Tuning the mean nearest-neighbour distance of TaC (rock salt) by share of Ta replaced by Zr

We want to find the share of Ta replaced by Zr at which the mean nearest-neighbour distance of TaC (rock salt) reaches 2.2660 Å, within 0.0050 Å. To answer this, we run calculations with PBEsol in GPAW. Only the settings 0, 33.3, 66.7 and 100 % are open to us for calculations.

The first run, at 0 %, gives 2.2218 Å. I start at one end of the range, and the result falls short. This leaves settings on one side only. With 66.7 %, the value becomes 2.2690 Å. The result falls within the tolerance, so no further run is needed. If we interpolate between the runs, we find that exactly 2.2660 Å lies at about 62.5 %.